# Debye temperature search among crystals that contain gallium

The Debye temperature of 13 crystals that contain gallium is calculated one by one with r2SCAN+D3(BJ) (unnamed code) until one reaches 433.08 K within 20.00 K.

Listed below: candidates and mean atomic mass (known beforehand).

```
candidate    structure  mean atomic mass (u)
Sc2GaN3           Immm                  33.6
ScGaAu2S4        P-3m1                  79.6
YSc2GaN4        I4/mmm                  38.1
Sc3Zn2GaO8        R-3m                  33.1
ZnGaIn3CdO8        R3m                  51.4
ScGa2N3             Cm                  37.7
ScZnGaO4          Imma                  34.9
Sc4AlGaN6         C2/m                  30.0
GaInCu2O4        P-3m1                  47.0
ScGaN2            P3m1                  35.7
AlGa2N3         Cmc2_1                  34.7
AlGaInN3            Cc                  42.3
Sc3GaIn2N6          R3                  43.2
```

Previous results for crystals that contain gallium: higher mean atomic mass, mostly lower Debye temperature. Used to order the candidates.

1. Sc4AlGaN6 first. Result 853.10 K.
2. Too high, so the search moves to a higher mean atomic mass. ZnGaIn3CdO8, with 51.4 u, gives 413.77 K.

Accepted as the crystal looked for. Total: two runs.